The biaxial strain in the (11-20) plane is varied until the volume per atom of Zn2CdTeS2 (P3m1) equals 23.701 Å³ to within 0.020 Å³. Each run is a calculation with PBEsol in VASP 6.6.1. The set of admissible settings is restricted to -1, -0.5, 0, +0.5 and +1 %.

The first run, at 0 %, gives 23.780 Å³. With the value too high, the relation that stretching a crystal usually gives it more volume determines the side on which to continue. The run at −0.5 % returns 23.657 Å³. Since −0.5 % and 0 % are neighbours and their results fall on either side of 23.701 Å³ without meeting the tolerance, no further setting remains to be tried. Of the two, −0.5 % comes closest, with 23.657 Å³. Interpolating linearly gives an estimate of about −0.32 %.